**Picking a crystal with a set bulk modulus from crystals of the NiAs type**

Which of 9 crystals of the NiAs type has a bulk modulus of 135.12 GPa, within 3.00 GPa? The bulk modulus is calculated for one candidate at a time, with PET-OMAD-S in UPET 0.3.1.

For each candidate, the mean nearest-neighbour distance is already available from earlier calculations.

```
candidate  mean nearest-neighbour distance (Å)
InN                                     2.3515
GaN                                     2.1288
VN                                      2.0464
CoSb                                    2.5552
VP                                      2.3695
NbP                                     2.5247
VAs                                     2.4745
SiGe                                    2.6016
CdO                                     2.3660
```

Among crystals of the NiAs type, a larger mean nearest-neighbour distance mostly goes with a lower bulk modulus, according to earlier results. The search uses this to choose the next candidate. The first candidate is SiGe, and its bulk modulus comes out as 81.48 GPa. The value falls short of the target, so the next choice is VAs, whose mean nearest-neighbour distance is smaller at 2.4745 Å. Its result is 146.15 GPa. Next comes NbP, whose mean nearest-neighbour distance of 2.5247 Å is closest to the linear estimate of 2.4962 Å. Its result is 178.65 GPa. Against expectation, NbP gives a value further from the target, so the mean nearest-neighbour distance is only part of the picture. The search continues. To bring the value down, the search moves to a larger mean nearest-neighbour distance. With 2.5552 Å, CoSb is chosen, and it gives 136.35 GPa. This is the crystal that was sought, and no further candidates need to be checked.